# Adjusting biaxial strain in the (001) plane to reach a target volume per atom in Li2SiO3 (Cmc2_1)

Calculations at the rigid-ion Morse level in LAMMPS are used here to find at which biaxial strain in the (001) plane the volume per atom of Li2SiO3 (Cmc2_1) equals 9.59 Å³, within 0.02 Å³. The available settings are -3.6, -2.4, -1.2 and 0 %, and runs at settings in between are not possible.

The first run, at 0 %, gives 10.02 Å³. At present the value is too high. Physics tells us that stretching a crystal usually gives it more volume, so −1.2 % comes next. Its result is 9.87 Å³. Following a linear estimate from the last two results, the target lies near −3.4 %, so the next run is at −3.6 %. It gives 9.58 Å³. That is close enough to 9.59 Å³, and the search stops after three runs.